## Finding the share of N replaced by C that gives Sc3InN4 (I4/mmm) the wanted lattice parameter c

For Sc3InN4 (I4/mmm), the task is to tune the share of N replaced by C until the lattice parameter c is 9.152 Å to within 0.010 Å. The calculations were done with r2SCAN in VASP. For reference, the setup only allows runs at 0, 6.25, 12.5 and 25 %.

Starting at 6.25 %, the result is 9.192 Å. Too high. With only one point it isn't clear which way to move, so I tried 25 % next and got 9.351 Å.

The linear estimate from the last two runs is about 1.5 %. I used the nearest available setting, 0 %, and got 9.123 Å. The target of 9.152 Å falls between the results for 0 % and 6.25 %, two neighbouring settings, yet neither one is close enough. 0 % comes nearest at 9.123 Å. Interpolating linearly between them puts the target at roughly 2.6 %.